The question is which strain along [100] under uniaxial stress brings the volume per atom of Ga3In2Sb5 (Imm2) to 31.190 Å³, within 0.040 Å³. Calculations with PET-MAD-S 1.6 in UPET answer it. The set of possible settings is limited to -3.6, -2.4, -1.2 and 0 %.

Run one is at 0 %. It gives 31.257 Å³. So far the result is too high. Since stretching a crystal usually gives it more volume, the next setting is −2.4 %. It gave 30.883 Å³. The target is bracketed by −2.4 % and 0 %. The setting −1.2 % sits between them and gives 31.075 Å³. The search ends without a match. The target of 31.190 Å³ lies between the results for −1.2 % and 0 %. Both results fall outside the tolerance. 0 % comes closest, with 31.257 Å³. Linear interpolation puts the target at about −0.4 %.